Which of 14 crystals that contain oxygen has a density of 6.172 g/cm³, within 0.200 g/cm³, was determined by calculating the density of the candidates one by one with PBE in VASP 6.6.1.

The table below summarizes the mean atomic mass of the candidates, which was known prior to the search.

```
candidate   structure  mean atomic mass (u)
LiTa2CuO6          R3                 52.84
Li2VCo3O8        R-3m                 26.40
TiTaGe2O6       Fm-3m                 47.01
ZrHfGe2O8          Cm                 45.25
ZnCdSn2O4        P4mm                 59.90
Li2NbOsO6          R3                 39.30
Ca6SnPbO2       Fm-3m                 59.84
YHO2             Pnma                 30.48
MnSe2O6        P2_1/c                 34.32
HfSn2Pb3O9       Cmmm                 78.77
Tl2CdSe2O6       R-3m                 70.46
ZrHfTi2O8        P2/m                 41.12
ScGaCu2O4       P-31m                 38.22
Ca2TiGeO6          R3                 29.66
```

Candidates were selected with the help of earlier results for crystals that contain oxygen, which show that a higher mean atomic mass mostly coincides with a higher density.

1. The search was started with Ca2TiGeO6, giving 4.024 g/cm³.
2. Since the value fell short of the target, TiTaGe2O6, with a higher mean atomic mass of 47.01 u, was calculated next, yielding 6.295 g/cm³.

Since this result lies within the tolerance, the search was concluded with this crystal.